On the strain along [010] under uniaxial stress needed for a given density in ZrAlCu (Imma)

The question here is the strain along [010] under uniaxial stress at which ZrAlCu (Imma) attains a density of 6.37 g/cm³, within 0.01 g/cm³, and it is answered by calculations with PET-OMAD-S in UPET 0.3.1. Runs could be performed at -3, -1.5, 0, +1.5 and +3 % and at no other settings.

The search begins at 0 %, which gives 6.34 g/cm³. Here the value was too low, and stretching a crystal usually lowers its density. The next setting chosen on that basis was −1.5 %, giving 6.39 g/cm³. The search therefore ends without a match. Its closest result is 6.39 g/cm³, obtained with −1.5 %. The target of 6.37 g/cm³ lies between the results for −1.5 % and 0 %, and a straight line through them would reach it at roughly −0.9 %.